### Tuning the maximum zone-centre phonon frequency without LO shift of ScTeCl (single layer) by biaxial strain in its plane

At which biaxial strain in its plane does the maximum zone-centre phonon frequency without LO shift of ScTeCl (single layer) come to 281 cm⁻¹, within 1 cm⁻¹? We answer this with calculations using PBEsol in Quantum ESPRESSO 7.5. Only the settings 0, +1, +2 and +3 % were available for the calculations.

We start at +1 %, which gives 291 cm⁻¹.
Since the value is too high and one run leaves the direction open, we add a run at +3 %, giving 281 cm⁻¹.
The result is within the tolerance, so the search is complete after two runs in total.